# Search over share of P replaced by Sb for a target lattice parameter c of GaP (wurtzite)

The target is a lattice parameter c of 6.5360 Å for GaP (wurtzite), with a tolerance of 0.0400 Å. The setting varied is share of P replaced by Sb, and each point is calculated with HSE06 in VASP. No settings other than 0, 25, 50, 87.5 and 100 % can be run.

A first calculation at 50 % returns 6.7292 Å.

The value is above the target. To see the direction of change, the next run is at 0 %, which gives 6.3407 Å.

A linear estimate from the last two points gives about 25 %. The closest setting available, 25 %, gives 6.5323 Å.

This meets the target within the tolerance, which ends the search.